**Searching among crystals of space group P6/mmm for a crystal with a chosen maximum zone-centre phonon frequency without LO shift**

The search covers 12 crystals of space group P6/mmm and looks for a maximum zone-centre phonon frequency without LO shift of 398 cm⁻¹, allowing 30 cm⁻¹. Candidates are calculated singly with r2SCAN, using VASP.

The following table gives the mean nearest-neighbour distance of the candidates, taken from calculations made earlier.

| candidate | mean nearest-neighbour distance (Å) |
|---|---|
| HfTiB4 | 2.002 |
| HfBe2 | 2.352 |
| VGa2 | 2.548 |
| VAl2 | 2.557 |
| LaHg2 | 3.077 |
| ThAl2 | 2.790 |
| KAs4BrO6 | 2.065 |
| SrAu2 | 2.954 |
| SrGa2 | 2.811 |
| LaAu2 | 2.934 |
| ZrB2 | 2.069 |
| YAg2 | 2.894 |

In earlier results for crystals of space group P6/mmm, crystals whose mean nearest-neighbour distance is larger mostly have a maximum zone-centre phonon frequency without LO shift that is lower, which serves as a guide for the selection.

Starting the search, HfBe2 is calculated first and gives 633 cm⁻¹.

Since the result lies above the target, a crystal with a larger mean nearest-neighbour distance is taken next: VAl2, at 2.557 Å, which gives 414 cm⁻¹.

With this value the crystal meets the requirement, and no further candidates need to be calculated.